**Identifying a crystal with a required mean nearest-neighbour distance among crystals that contain molybdenum**

Which of 12 crystals that contain molybdenum has a mean nearest-neighbour distance of 2.1358 Å within 0.0300 Å? To answer this, candidates were calculated one after another using MACE-MPA-0 as implemented in MACE. The table below lists the candidates together with their mean atomic mass, which is known in advance.

| candidate | mean atomic mass (u) |
|---|---|
| W3MoSi8 (P2/m) | 72.7 |
| Re7Mo3 (P3m1) | 159.1 |
| TaVMoC3 (P3m1) | 60.6 |
| WMo5 (P4/mmm) | 110.6 |
| Na4WMoO8 (F-43m) | 35.7 |
| NbMoSiC (P3m1) | 57.2 |
| WMoTe2O12 (P4/mmm) | 45.4 |
| WMoO6 (P4/nmm) | 47.0 |
| CrMoBiSb3 (Pm) | 120.4 |
| VMo3N4 (P-3m1) | 49.4 |
| WMo (C2/m) | 139.9 |
| WMo3 (C2/m) | 117.9 |

The choice of the next candidate draws on earlier results for crystals that contain molybdenum, in which a higher mean atomic mass was mostly accompanied by a larger mean nearest-neighbour distance.

The calculation for Na4WMoO8, the first candidate, gives 1.9858 Å.

As the result falls short of the target, we turned to VMo3N4, whose mean atomic mass is higher (49.4 u). The calculated value is 2.1457 Å.

This is the crystal sought, identified after two runs.